## Search over strain along [010] under uniaxial stress for a target density in Si2GeN4 (Pm)

Our aim was to locate the strain along [010] under uniaxial stress at which Si2GeN4 (Pm) has a density of 3.997 g/cm³, allowing a deviation of 0.005 g/cm³, and we did this through a series of PET-OMAD-S calculations in UPET. The calculations could only be carried out at -2, -1, 0, +1 and +2 %, so the answer has to be read from these settings.

A first run at 0 % yielded 3.952 g/cm³.

Since stretching a crystal usually lowers its density, and the value found so far was too low, the search shifted to -2 %, where the result was 4.000 g/cm³.

That is close enough to the target of 3.997 g/cm³, and no further runs were needed.

Interpolating between the runs, we estimate that exactly 3.997 g/cm³ would be reached at about -1.87 %.